The pressure at which ZnTe (wurtzite) has a basal-plane lattice thermal conductivity at 300 K of 11.9 W/(m K) (tolerance 0.2 W/(m K)) is determined from a series of PET-OMAD-S calculations with UPET 0.3.1. Calculations are available only at 0, 1.5, 3 and 6 GPa.

The search begins at 0 GPa with a result of 16.4 W/(m K). Run 1 was placed at a boundary setting and returned a value above the target. All remaining candidates lie on one side of it. The next run, at 1.5 GPa, returned 16.0 W/(m K).

A further step in the same direction, to 6 GPa, gives 11.9 W/(m K). This satisfies the tolerance for the target value 11.9 W/(m K), and the search ends after three runs.